Share of In replaced by Al needed for a given mean nearest-neighbour distance of ScInN2 (C2/m)

This search looks for the share of In replaced by Al at which ScInN2 (C2/m) has a mean nearest-neighbour distance of 2.21 Å, within 0.01 Å. Each run uses PET-OMat-S in UPET. Runs are available only at 0, 33.3, 66.7 and 100 %.

At 0 %, the first run gives 2.28 Å. The starting setting was the most extreme one available. Its value exceeded the target. Settings on the far side do not exist, so the search moved the other way. With 66.7 %, the value is 2.15 Å. The last two runs, joined by a straight line, point to about 36 %. The next run is at 33.3 %, the nearest setting. It gives 2.21 Å. The search finished after three runs. The last result is within the tolerance.

Each run described above appears in the table below. The order is the order of computation.

```
share replaced (%)	mean nearest-neighbour distance (Å)
0	2.28
66.7	2.15
33.3	2.21
```